Which of 11 crystals of space group Pm-3m has a linear thermal expansion coefficient at 300 K of 9.95 ×10⁻⁶/K, within 1.00 ×10⁻⁶/K? We calculated the linear thermal expansion coefficient at 300 K one candidate at a time with PBEsol in VASP.

Earlier calculations give the bulk modulus of each candidate, listed below.

\begin{tabular}{lr}
\hline
candidate & bulk modulus (GPa) \\
\hline
Zr3InN4 & 227 \\
ZrTi3N4 & 286 \\
Zr4C3N & 245 \\
TiTa3C4 & 329 \\
Mg8Si3Ge & 56 \\
Ba3PbO & 40 \\
Rb3KI4 & 11 \\
Sc3GaO & 115 \\
Y4Se3S & 91 \\
Ca4Se3S & 54 \\
Rb4IBr3 & 13 \\
\hline
\end{tabular}

For crystals of space group Pm-3m, earlier results show a smaller linear thermal expansion coefficient at 300 K mostly where the bulk modulus is higher, so this trend guides the search.

The first candidate is Zr3InN4, whose linear thermal expansion coefficient at 300 K comes out as 7.60 ×10⁻⁶/K. The value is below the target, and the next candidate therefore has a lower bulk modulus. For Sc3GaO, with 115 GPa, the result is 10.50 ×10⁻⁶/K. With this the target of 9.95 ×10⁻⁶/K is met within the tolerance, and this crystal is the answer.